The task is to pick out, from 10 crystals of two elements, one that has a minimum direct gap of 5.447 eV within 0.100 eV. We calculate the minimum direct gap for a single candidate at a time with PBE, run in PySCF 2.15.1. The geometry of each crystal was taken from a previous relaxation, which used LDA as its method. Before calculating anything, we collect the known mean atomic mass of every candidate in a table.

```
candidate,structure,mean atomic mass (u)
SnO2,Fd-3m,50
TiO2,Fd-3m,27
Ga2O3,P-3m1,37
SnO2,rutile,50
In2Se3,P6_1,93
SiO2,rutile,20
GeO2,Fd-3m,35
PbSe,rock salt,143
La2O3,P-3m1,65
K2Se,antifluorite,52
```

For crystals of two elements, earlier results suggest that a higher mean atomic mass usually goes together with a smaller minimum direct gap. This gives us a useful hint about which candidate to try next.

1. We begin with PbSe, whose minimum direct gap comes out as 0.210 eV.
2. To bring the value up toward the target, we pick a crystal with a lower mean atomic mass, namely SiO2 with 20 u. It yields 5.515 eV.

Since this result falls within the tolerance, we have found the crystal that matches 5.447 eV, after two runs.